C (diamond): transverse strain against strain along [111] under uniaxial stress

Target: transverse strain of C (diamond) at 0.07 % ± 0.01 %. Variable: strain along [111] under uniaxial stress. Method PBEsol+D3(BJ), program GPAW. Runs are available only at -2.4, -1.2, +1.2 and +2.4 %.

Run 1, at +1.2 %: -0.06 %.

-1.2 % was chosen next because a crystal that is stretched in one direction usually shrinks across it and the value so far is too low. It gives 0.07 %. That meets the tolerance. No further runs needed.